### Searching crystals that contain strontium for a chosen band gap

Here the goal is a band gap of 0.6 eV, to within 0.1 eV, and the candidates are 15 crystals that contain strontium. Using PBE+U in VASP, we calculate them one at a time. Before these calculations, the structures had been relaxed with PBEsol.

The table below gives the mean atomic mass, which is known for all candidates:

| candidate | structure | mean atomic mass (u) |
|---|---|---|
| SrCaTi2O6 | P4/mmm | 31.94 |
| BaSrTi2O6 | P4/mmm | 41.67 |
| SrTi2SnO6 | P4/mmm | 39.81 |
| Sr3Ti2SnO9 | Cmmm | 41.42 |
| Sr2HfTiO6 | P4/mmm | 49.76 |
| BaSrHf2O6 | P4/mmm | 67.79 |
| Sr2ZrTiO6 | P4/mcc | 41.03 |
| SrTi3O6 | P4/mmm | 32.72 |
| SrAl2SnO6 | P4/mmm | 35.63 |
| BaSrZr2O6 | Amm2 | 50.34 |
| BaSrHf2O6 | Amm2 | 67.79 |
| SrHfAl2O6 | P4/mmm | 41.61 |
| SrTiAl2O6 | P4/mmm | 28.54 |
| BaSrHfTiO6 | F-43m | 54.73 |
| SrTiO3 | I4/mcm | 36.70 |

Among crystals that contain strontium, a higher mean atomic mass has mostly gone together with a larger band gap in earlier results. That helps decide which candidate to try.

The first candidate is SrHfAl2O6, with a band gap of 2.2 eV.

The value lies above the target. A crystal with a lower mean atomic mass should help, so SrTiAl2O6 (28.54 u) is next, giving 0.6 eV.

That settles it: this crystal is the one we were after.